Tuning the density of Hf5Ge3 (P6_3/mcm) by biaxial strain in the (10-10) plane

This entry determines, by PET-OMat-S calculations in UPET, the biaxial strain in the (10-10) plane at which Hf5Ge3 (P6_3/mcm) attains a density of 12.234 g/cm³ within 0.010 g/cm³. Calculations can be done at -1.5, -1, -0.5 and 0 % and at no other settings.

A first calculation at 0 % yields 12.001 g/cm³. I next try -0.5 %, because the current value is too low and stretching a crystal usually lowers its density. The run gives 12.081 g/cm³.

On a straight line through the last two runs the target lies at about -1.46 %, so I go to -1.5 %, the nearest setting on offer. It gives 12.232 g/cm³. With this value inside the tolerance, the search is complete after three runs.